The task: find the biaxial strain in the (0001) plane at which GaInN2 (R-3m) has a minimum direct gap of 1.98 eV, to within 0.02 eV. Each run is an HSE06@PBE calculation in GPAW 26.7.0. The crystal structures were relaxed beforehand with another method, PBEsol. The choice is limited to -3, -2, -1 and 0 %, the only settings at which runs can be made.

Start with 0 %: the result is 1.65 eV. The first result, taken at an end of the range, was too low. That leaves settings on one side only, so we go on with −1 %, which yields 1.81 eV. A straight line through the last two runs reaches the target at about −2.1 %. The nearest available setting is −2 %, which gives 1.90 eV. Draw a straight line through the last two results: it hits the target near −2.9 %. The nearest setting we can use is −3 %, and it gives 1.98 eV. That is close enough to 1.98 eV, so we stop.